### Which biaxial strain in the (001) plane gives Ga2AsP (P-4m2) the minimum direct gap we want?

Here the task is to tune the biaxial strain in the (001) plane until the minimum direct gap of Ga2AsP (P-4m2) is 1.206 eV, within 0.020 eV. The runs are done with rSCAN in GPAW. Keep in mind that runs exist for 0, +1, +2 and +3 % only.

Our first run is at 0 %. The result is 1.515 eV.

Our first run sat at the end of the range of settings, and its value came out too high. Only settings on one side remain, so we try +2 % next, which gives 1.218 eV.

This is within the tolerance, so the search ends here.